The task: find which of 11 crystals that contain aluminium reaches a mean nearest-neighbour distance of 2.400 Å, within 0.030 Å, calculating one candidate at a time with LDA in Quantum ESPRESSO 7.5. The table lists the known mean atomic mass of every candidate.

| candidate | structure | mean atomic mass (u) |
|---|---|---|
| YAlGaN3 | Cm | 37.9 |
| Al2GaSbP2 | P3m1 | 51.2 |
| Al3PtRhIr | P4mm | 95.2 |
| MnAlFe2 | Heusler | 48.4 |
| LiAlO2 | R-3m | 16.5 |
| Al3P2N | P3m1 | 26.2 |
| KZn2Al2 | I4/mmm | 44.8 |
| Al2PN | P3m1 | 24.7 |
| Al2Ir | P4/mmm | 82.1 |
| ScAlN2 | Cm | 25.0 |
| Sc3AlInN5 | I4mm | 34.7 |

For crystals that contain aluminium, earlier results link a higher mean atomic mass to a larger mean nearest-neighbour distance in most cases, which guides the choice of candidate. For Sc3AlInN5, the first candidate, the mean nearest-neighbour distance is 2.112 Å. Too low. Moving to a higher mean atomic mass, the next candidate is Al2GaSbP2 (51.2 u), which yields 2.389 Å. Being close enough to 2.400 Å, this crystal ends the search.